At which biaxial strain in the (0001) plane does the mean nearest-neighbour distance of Al4TeSeS2 (P3m1) reach 2.448 Å, within 0.001 Å? This is answered here by calculations with r2SCAN+D3(BJ) in VASP. For reference, the available settings are 0, +0.5, +1 and +1.5 %, and no others.

At 0 %, the first calculation yields 2.433 Å.
A value that is too low calls for a change of setting, and stretching a crystal usually moves its atoms apart. The next choice is +1 %, with a result of 2.443 Å.
A linear estimate based on the two most recent runs points to about +1.50 %. Running at the nearest setting, +1.5 %, gives 2.448 Å.
The result meets the target within the tolerance, which ends the search after three runs.